### Identification of a crystal with a prescribed density of states near the Fermi level among films that contain titanium

Which of 13 films that contain titanium has a density of states near the Fermi level of 0.891 states/eV per atom, within 0.040 states/eV per atom, is examined here with PBEsol in the unnamed plane-wave code, the density of states near the Fermi level being calculated for one candidate at a time.

The following table lists the candidates together with their mean nearest-neighbour distance, taken from earlier calculations.

```json
[
  {"candidate": "Ti2CuAg(110)", "crystal structure": "P4mm", "film": "6.7 Å", "mean nearest-neighbour distance (Å)": 2.61},
  {"candidate": "Ti3NbCN3(010)", "crystal structure": "Cm", "film": "4.5 Å", "mean nearest-neighbour distance (Å)": 2.06},
  {"candidate": "Ti2Ga(10-10)", "crystal structure": "P6_3/mmc", "film": "15.5 Å", "mean nearest-neighbour distance (Å)": 2.59},
  {"candidate": "Ti4Al5Ag(110)", "crystal structure": "P4/mmm", "film": "6.0 Å", "mean nearest-neighbour distance (Å)": 2.74},
  {"candidate": "HfTiSi2(100)", "crystal structure": "Pmn2_1", "film": "3.7 Å", "mean nearest-neighbour distance (Å)": 2.51},
  {"candidate": "ZrTi2N3(110)", "crystal structure": "I4/mmm", "film": "8.7 Å", "mean nearest-neighbour distance (Å)": 2.05},
  {"candidate": "Ti2Co(101)", "crystal structure": "I4/mmm", "film": "11.3 Å", "mean nearest-neighbour distance (Å)": 2.45},
  {"candidate": "Ti3Al3Cu3Ir(11-20)", "crystal structure": "–", "film": "8 Å, Ti at the surface", "mean nearest-neighbour distance (Å)": 2.46},
  {"candidate": "Ti2TaBi(110)", "crystal structure": "P4/mmm", "film": "4.9 Å", "mean nearest-neighbour distance (Å)": 2.69},
  {"candidate": "TiAlMoC(11-20)", "crystal structure": "P-3m1", "film": "6.0 Å", "mean nearest-neighbour distance (Å)": 2.19},
  {"candidate": "TiSiGe(001)", "crystal structure": "P2/c", "film": "9.0 Å", "mean nearest-neighbour distance (Å)": 2.52},
  {"candidate": "Zr3Ti3SiGe2(10-10)", "crystal structure": "P-62m", "film": "12.1 Å", "mean nearest-neighbour distance (Å)": 2.64},
  {"candidate": "TiAlRu2(110)", "crystal structure": "Heusler", "film": "17.0 Å", "mean nearest-neighbour distance (Å)": 2.57}
]
```

In earlier results for films that contain titanium, crystals with a larger mean nearest-neighbour distance were mostly found to have a higher density of states near the Fermi level, and this was taken into account in choosing the next candidate. The first candidate is TiAlRu2(110), for which a density of states near the Fermi level of 0.754 states/eV per atom is obtained. The result lies below the target. Accordingly, Zr3Ti3SiGe2(10-10), whose mean nearest-neighbour distance of 2.64 Å is larger, is calculated next and gives 0.904 states/eV per atom. This crystal meets the target within the tolerance and is thus the one being looked for.